Below, the biaxial strain in the (110) plane is varied for Mg2GeO4 (spinel) until its band gap lies within 0.02 eV of 3.28 eV. The calculations were done in VASP with PBEsol. Calculations are available only at the following settings: -1, 0, +1 and +2 %.

The first run, at 0 %, gives 3.23 eV. The result is below the target. A single run does not tell us the direction, so a second one follows at +2 %, giving 2.89 eV. The value moved in the wrong direction. A run on the other side, at -1 %, gives 3.27 eV. This meets the target within the tolerance. In total the search took three runs.